**Choice of biaxial strain in its plane to reach a specified minimum direct gap for GeSn2Se6 (single layer)**

This section determines, by PBEsol+D3(BJ) calculations in VASP, the biaxial strain in its plane that brings the minimum direct gap of GeSn2Se6 (single layer) to 0.352 eV with a tolerance of 0.004 eV. The available runs are restricted to -1, -0.5, 0, +0.5 and +1 %.

The first run, at 0 %, gives 0.306 eV. Too low so far. A second run, needed to establish the direction, is made at -0.5 % and returns 0.284 eV.

On a linear estimate from the two most recent runs, the target lies near +1.05 %. A run at +1 %, the nearest available setting, gives 0.350 eV. That lies within tolerance of the target of 0.352 eV, and the search stops after three runs.

The table below gives each of the runs described above, in the order in which they were completed.

\begin{tabular}{lr}
\hline
strain (\%) & minimum direct gap (eV) \\
\hline
0 & 0.306 \\
-0.5 & 0.284 \\
1 & 0.350 \\
\hline
\end{tabular}